Search for the biaxial strain in the (0001) plane at which Mn2SbAsO6 (R3m) reaches a given in-plane stress

For Mn2SbAsO6 (R3m), the biaxial strain in the (0001) plane is varied until the in-plane stress comes to 5.11 GPa within 0.60 GPa. Runs use UPET with PET-OMat-S. Each run must use one of the following settings: -3, -1.5, +1.5 and +3 %.

The search starts at −1.5 % with a result of −3.28 GPa. The value is too low, and more stretching needs more tensile stress. The next setting is therefore +1.5 %, with a result of 2.89 GPa. The last two runs give a linear estimate of about +2.6 %, so the next run is at +3 %, the nearest available setting. It gives 5.43 GPa. This is within the tolerance, so the search ends.